Selection of a crystal from crystals that contain gallium for a set maximum zone-centre phonon frequency without LO shift

The aim was to find which of 13 crystals that contain gallium had a maximum zone-centre phonon frequency without LO shift of 557.8 cm⁻¹, within 20.0 cm⁻¹. The maximum zone-centre phonon frequency without LO shift was calculated with RPBE in VASP for one candidate at a time. The table below gives the mean nearest-neighbour distance of every candidate, as known from previous calculations.

| candidate | mean nearest-neighbour distance (Å) |
|---|---|
| GaAgSi (half-Heusler) | 2.6749 |
| GaAs (zinc blende) | 2.5149 |
| VGaC2 (P6_3mc) | 1.9345 |
| TaGaC2 (P6_3mc) | 2.0491 |
| GaAuSi (half-Heusler) | 2.6642 |
| GaN (NiAs type) | 2.1716 |
| GaAs (wurtzite) | 2.5102 |
| Ga2Pt (antifluorite) | 2.6254 |
| Ga2Au (antifluorite) | 2.7207 |
| GaN (wurtzite) | 1.9822 |
| GaSb (zinc blende) | 2.7222 |
| GaAlAs2 (P-4m2) | 2.5037 |
| LiGa2 (fluorite) | 2.6346 |

Earlier results for crystals that contain gallium showed that those with a larger mean nearest-neighbour distance mostly had a lower maximum zone-centre phonon frequency without LO shift, and this guided the choice of candidates.

Ga2Au was calculated first, and its maximum zone-centre phonon frequency without LO shift was found to be 127.3 cm⁻¹. The value lay below the target, so the search moved to a smaller mean nearest-neighbour distance. For GaN (NiAs type), with 2.1716 Å, the calculation gave 558.6 cm⁻¹. With this result the search was complete, as the crystal met the target.